The task was to find, among 12 crystals that contain tin, one whose minimum direct gap was 0.616 eV within 0.070 eV. Candidates were calculated one at a time with PBE+D3(BJ) in CP2K. The volume per atom of each candidate was known from earlier calculations:

| candidate | volume per atom (Å³) |
|---|---|
| RbSnIBr2 (P4/mmm) | 41.64 |
| Zn2Sn3O8 (C2/m) | 12.85 |
| MgSnO2 (Imma) | 16.89 |
| SrSnNCl (R3m) | 22.65 |
| Si4SnC5 (P3m1) | 11.39 |
| SrSn2PbO6 (Pmm2) | 14.04 |
| SiSn (P-6m2) | 27.32 |
| Sn4Se3S5 (P3m1) | 23.79 |
| CdSnO3 (R-3) | 13.49 |
| SnTeO4 (Cmmm) | 13.87 |
| SnS2 (I-42d) | 26.35 |
| CaSnNCl (R3m) | 20.58 |

The choice was guided by earlier results for crystals that contain tin: a larger volume per atom mostly went with a smaller minimum direct gap. The minimum direct gap of CaSnNCl, the first candidate, was 1.766 eV. The value exceeded the target, so we moved to a larger volume per atom and took SiSn (27.32 Å³), which gave 0.211 eV. A linear estimate from the last two results gave a volume per atom of about 25.56 Å³. The closest remaining candidate was SnS2 (26.35 Å³), which gave 1.540 eV. The search ended without a match. Going by the results so far and the rule that guided the search, the wanted crystal should have had a volume per atom between 26.35 Å³ and 27.32 Å³, but none of the untried candidates fell in that range. The closest result was that of SiSn, at 0.211 eV.